The transverse strain of Si3Ge2SnN8 (Pm) as a function of strain along [001] under uniaxial stress

To pin down the strain along [001] under uniaxial stress at which Si3Ge2SnN8 (Pm) had a transverse strain of -0.548 %, within 0.050 %, a series of PBE runs was made in VASP. Only a fixed set of settings was available for the simulations: -2, -1, +1 and +2 %.

The initial run was made at +1 % and gave -0.274 %. The value so far was too high. Since a crystal that is stretched in one direction usually shrinks across it, the next run used +2 %, which gave -0.547 %. This matched -0.548 % closely enough, and the search was complete.